### Finding the biaxial strain in the (0001) plane that gives SrZrHfSnO6 (R3m) a target density

This search asks at which biaxial strain in the (0001) plane the density of SrZrHfSnO6 (R3m) reaches 6.52 g/cm³, within 0.01 g/cm³. PBE calculations in VASP answer it. For this question, the data set offers runs at -1.5, -1, -0.5 and 0 % and nowhere else.

The search begins at 0 %, which gives 6.48 g/cm³. So far the result is too low. Because stretching a crystal usually lowers its density, the next run uses -0.5 % and obtains 6.52 g/cm³. This lies within the tolerance, so the search stops.